This search looks through 12 crystals that contain tin for a formation energy of −0.21 eV/atom, within 0.04 eV/atom. I ran rVV10 calculations in the unnamed plane-wave code for one candidate after another.

For every candidate, the mean atomic mass was known beforehand. It is listed below.

\begin{tabular}{lrr}
\hline
candidate & structure & mean atomic mass (u) \\
\hline
TaSnTe4 & P2/m & 135.0 \\
Sn2Pb6Te3Se5 & Pm & 141.1 \\
LuSnPBr & R3m & 101.1 \\
ZnHgSn2O4 & P4/nmm & 70.9 \\
CdSnTeSe2 & R3m & 103.3 \\
ZnGeSn2O4 & P4/nmm & 54.9 \\
GeSnO2 & P4/nmm & 55.8 \\
HfSn2Se2S4 & C2/m & 78.0 \\
GeSnSe2 & Pmn2\_1 & 87.3 \\
ZnHgSn2S4 & P4/nmm & 79.0 \\
SnPS3 & Pc & 49.2 \\
Sn5Pb3O8 & P4mm & 83.9 \\
\hline
\end{tabular}

I guide the choice by a trend seen in earlier results for crystals that contain tin: those with a higher mean atomic mass mostly have a higher formation energy.

1. Starting candidate: SnPS3, result −0.50 eV/atom.
2. Since the value falls short of the target, I took ZnHgSn2O4, whose mean atomic mass is higher at 70.9 u. The result was −1.03 eV/atom.
3. For ZnHgSn2O4 the value moved the wrong way, so the mean atomic mass is only a rough guide. The search continued. Since the value falls short of the target, I took TaSnTe4, whose mean atomic mass is higher at 135.0 u. The result was −0.18 eV/atom.

With this result inside the tolerance, I have found the crystal, after three runs.